Among 12 crystals of space group R-3m, the aim was to find one with a volume per atom of 15.4 Å³ within 0.7 Å³. The volume per atom was calculated for one candidate at a time with PBEsol in VASP. The following table gives the mean atomic mass of each candidate, which was available beforehand.

| candidate | mean atomic mass (u) |
|---|---|
| Na3Ag3As2 | 68 |
| ZrHf | 135 |
| CrNi3 | 57 |
| FeCo2Ni4 | 58 |
| LuY2B6 | 46 |
| Rb4Au7Sn2 | 151 |
| HgSnS2 | 96 |
| NiPdGe4 | 76 |
| ScAl2GaN4 | 28 |
| FeSe | 67 |
| KLaS2 | 61 |
| TiTaAl3Co3 | 61 |

The choice was guided by earlier results for crystals of space group R-3m, in which a higher mean atomic mass mostly went with a larger volume per atom. A first calculation for TiTaAl3Co3 yielded a volume per atom of 13.2 Å³. As the last result was too low, the search moved to a higher mean atomic mass and took NiPdGe4 (76 u), giving 16.5 Å³. Fitting a straight line to the last two points gave a mean atomic mass of roughly 71 u for the target. The candidate nearest to this, Na3Ag3As2 (68 u), gave 22.6 Å³. The result for Na3Ag3As2 moved away from the target, against the rule of thumb, so the mean atomic mass did not determine the outcome by itself. The search continued. The next candidate, FeSe, was chosen for its lower mean atomic mass of 67 u, because the previous value was too high. It gave 15.4 Å³. This crystal met the requirement, and the search ended after four runs.